Which of 10 crystals of space group P-3m1 has a bulk modulus of 57.2 GPa, within 5.0 GPa? The bulk modulus is calculated for one candidate at a time with r2SCAN in VASP.

The following table gives the mean nearest-neighbour distance of the candidates, as obtained in earlier calculations.

```
candidate  mean nearest-neighbour distance (Å)
SrCd2P2                                  2.740
KTlI2                                    3.544
KTlCl2                                   3.163
SnPb2S3                                  2.950
Mg3Bi2                                   2.952
Sc2AlN3                                  2.165
MgCdS2                                   2.663
Ge3SeS2                                  2.722
KTlBr2                                   3.315
GaInCu2O4                                1.908
```

In earlier results for crystals of space group P-3m1, the bulk modulus mostly falls as the mean nearest-neighbour distance rises, so that a larger mean nearest-neighbour distance goes with a lower bulk modulus. The candidates are chosen accordingly. The first candidate is KTlI2, with a calculated bulk modulus of 14.1 GPa. The result is below the target. The search therefore moves to a crystal with a smaller mean nearest-neighbour distance, KTlCl2 (3.163 Å), which gives 20.6 GPa. The last result falls short of the target, so SnPb2S3 is calculated next, with a smaller mean nearest-neighbour distance of 2.950 Å. It gives 57.8 GPa. This crystal is the one that was looked for, so the search ends here.